Using VASP with PBEsol, we locate the biaxial strain in the (0001) plane at which AlAgO2 (P6_3/mmc) reaches a density of 6.157 g/cm³ to within 0.020 g/cm³. The available settings are limited to 0, +1.5, +3 and +4.5 %.

The first run, at +3 %, gives 6.015 g/cm³. We know that stretching a crystal usually lowers its density. As the present value is too low, the search continues with +1.5 % and obtains 6.166 g/cm³. This satisfies the tolerance, and the search concludes. Interpolating between the runs, we estimate that exactly 6.157 g/cm³ is reached at about +1.59 %.